Screening crystals that contain oxygen by electronic permittivity

Which of 11 crystals that contain oxygen has an electronic permittivity of 6.2, within 0.1? Each candidate is calculated in turn. The calculations use PBEsol in the unnamed plane-wave code. Earlier calculations supply the minimum direct gap. The table gives it for every candidate.

```json
[
  {"candidate": "LiBiO3", "structure": "R-3", "minimum direct gap (eV)": 1.468},
  {"candidate": "CaV2O6", "structure": "C2/m", "minimum direct gap (eV)": 2.869},
  {"candidate": "Ba2Cu2O3", "structure": "C2/m", "minimum direct gap (eV)": 2.008},
  {"candidate": "LiAlO2", "structure": "R-3m", "minimum direct gap (eV)": 6.491},
  {"candidate": "AlI3O9", "structure": "P6_3", "minimum direct gap (eV)": 3.233},
  {"candidate": "Be4Se3O", "structure": "P-43m", "minimum direct gap (eV)": 1.561},
  {"candidate": "SrPtTeO6", "structure": "P312", "minimum direct gap (eV)": 2.402},
  {"candidate": "Sc2GeSnO7", "structure": "Cm", "minimum direct gap (eV)": 3.602},
  {"candidate": "BaZr2SnO6", "structure": "I-42m", "minimum direct gap (eV)": 2.643},
  {"candidate": "LiSiBO4", "structure": "I-4", "minimum direct gap (eV)": 6.988},
  {"candidate": "LaYV2O8", "structure": "I-4", "minimum direct gap (eV)": 2.913}
]
```

Earlier results cover crystals that contain oxygen. In them, a lower electronic permittivity usually accompanies a larger minimum direct gap. That trend guides which candidate comes next.

1. The opening candidate is CaV2O6, with a result of 3.9.
2. This lies below the target. The search moves to a smaller minimum direct gap. The candidate is Be4Se3O (1.561 eV), and it gives 6.2.

The match is found. The search ends here, after two runs.